Problem: at which biaxial strain in the (111) plane does the volume per atom of Zn3BeTe4 (P-43m) reach 26.074 Å³, within 0.040 Å³? We answer this with PBEsol calculations in the unnamed code. Calculations are available only at the following settings: -0.75, 0, +0.75 and +1.5 %.

Starting at 0 %, the calculation yields 26.347 Å³. Recall that stretching a crystal usually gives it more volume. The value so far being too high, the next run takes -0.75 %, and the result is 26.067 Å³.

With this result inside the tolerance, the search ends after two runs. By interpolation, the setting for exactly 26.074 Å³ is about -0.731 %.